Using rVV10 in the unnamed plane-wave code, we calculate the formation energy of 16 crystals that contain molybdenum in sequence until one reaches -0.6279 eV/atom within 0.0700 eV/atom.

Previous calculations provide the following values of mean nearest-neighbour distance for the candidates:

```
candidate   structure  mean nearest-neighbour distance (Å)
NbMoTe4         P-6m2                                 2.80
MoSnSe2S2          Cm                                 2.50
ZrMoSe4          P2/m                                 2.63
WMoSe2S2         P3m1                                 2.51
TiMo3Te8        P-6m2                                 2.78
W2MoO6           P3m1                                 2.06
W3MoTe8         P-6m2                                 2.77
VMo3Te8            Pm                                 2.76
WMo3Te4Se4       Imm2                                 2.64
NbW2MoSe8       P-6m2                                 2.59
MoSeS             R3m                                 2.48
Mo4TeS7            Cm                                 2.46
TaMoTe2S2        P3m1                                 2.59
VMoO5            P4/n                                 1.74
Zr2MoSnSe8       P2/m                                 2.66
TaMoS4          P-6m2                                 2.47
```

Guided by earlier results for crystals that contain molybdenum, in which the formation energy is mostly higher where the mean nearest-neighbour distance is larger, the search proceeds accordingly.

For WMoSe2S2, the first candidate, the formation energy comes out as -0.7182 eV/atom. To raise the result, the search moves to a larger mean nearest-neighbour distance with NbW2MoSe8 (2.59 Å), which gives -0.5690 eV/atom. This crystal meets the target of -0.6279 eV/atom within the tolerance, so the search stops here.